### The surface energy of TiSi2 (Cmcm) as a function of thickness of a film with (001) faces

The question is which thickness of a film with (001) faces gives TiSi2 (Cmcm) a surface energy of 1.877 J/m², within 0.005 J/m². Runs at several settings with PBEsol in VASP 6.6.1 answer it. For reference, the available settings are 3.6, 5.3, 7.1 and 8.9 Å, and no others.

The first run, at 3.6 Å, gives 1.952 J/m². A value above the target at the outermost setting leaves settings on one side only. The next, 5.3 Å, yields 1.946 J/m².

Since the change was in the right direction but too small, we continue to 7.1 Å, which yields 1.878 J/m². After three runs, the answer is 7.1 Å, where the value is 1.878 J/m², in agreement with the target of 1.877 J/m².

Each run mentioned above is listed here, from first to last.

```
thickness (Å)  surface energy (J/m²)
3.6                            1.952
5.3                            1.946
7.1                            1.878
```